Our task is to find, among 12 films that contain oxygen, a crystal with a work function of 5.54 eV, within 0.10 eV. Each candidate is calculated in turn with r2SCAN, using the unnamed code. Before starting, we list the mean nearest-neighbour distance of each candidate, which is known from earlier calculations.

```
candidate      crystal structure                     film  mean nearest-neighbour distance (Å)
NbWO4(010)                  Cmmm                   10.6 Å                               1.9571
VO2(100)                    Pnma                   18.5 Å                               1.8290
LaTiO3(100)                 Pnma                    8.4 Å                               2.0319
MgZnO2(100)                 Cmmm                   11.8 Å                               1.9118
Li2VO2F(100)                C2/m                    8.8 Å                               1.9146
Ba2IrO4(100)              I4/mmm                    8.0 Å                               2.1758
CoPdO2(10-10)               R-3m                    6.6 Å                               1.8633
ThAgPO(100)               P4/nmm                    5.9 Å                               2.4108
CuO(101)                P4_2/mmc                   10.2 Å                               1.8721
Zr3O2(10-11)                   –  12 Å, Zr at the surface                               2.1908
ZrTi2N2O(110)               I4mm                    4.4 Å                               2.1003
TiNbO4(010)                 Cmmm                   10.1 Å                               1.9325
```

Earlier results for films that contain oxygen show that those with a larger mean nearest-neighbour distance mostly have a smaller work function, and this guides our choice among the candidates.

The search opens with ZrTi2N2O(110), whose calculated work function is 2.44 eV. As the last result is too low, we pick VO2(100), whose mean nearest-neighbour distance of 1.8290 Å is smaller, and find 5.95 eV. If we draw a straight line through the last two results, the target falls at a mean nearest-neighbour distance of roughly 1.8607 Å. The closest remaining candidate is CoPdO2(10-10), at 1.8633 Å, which yields 5.01 eV. At this point the search can go no further. The rule we have followed, together with what the calculations have shown, puts the mean nearest-neighbour distance of the wanted crystal somewhere between 1.8290 Å and 1.8633 Å, yet none of the remaining candidates lies there. Of everything computed in the three runs, the value for VO2(100) came closest, at 5.95 eV.